From a set of 9 crystals that contain potassium, a crystal with a Grüneisen parameter of 1.887, within 0.020, is to be found by successive PBEsol calculations with Quantum ESPRESSO. The following table lists the candidates together with their formation energy, taken from earlier calculations.

| candidate | structure | formation energy (eV/atom) |
|---|---|---|
| KNa3I4 | Pm-3m | -1.4477 |
| CsK3Cl4 | Pm-3m | -1.9743 |
| K8SeS3 | Pm-3m | -1.0834 |
| K4HCl3 | Pm-3m | -1.5379 |
| K2Li2SeS | Imma | -1.2394 |
| K4ICl3 | Pm-3m | -1.8624 |
| CsK3F4 | Pm-3m | -2.6673 |
| CsK3Br4 | Pm-3m | -1.8476 |
| K2BrCl | P4/mmm | -1.8738 |

For crystals that contain potassium, it is known from earlier results that the Grüneisen parameter is mostly smaller where the formation energy is higher. This relation is applied when candidates are chosen. A value of 1.629 is obtained for K2BrCl, the first candidate. Since this result is too low, a crystal with a lower formation energy is selected next: CsK3F4, with -2.6673 eV/atom, which gives 1.899. CsK3F4 gives 1.899 and thus meets the target, so no further candidates are calculated after two runs.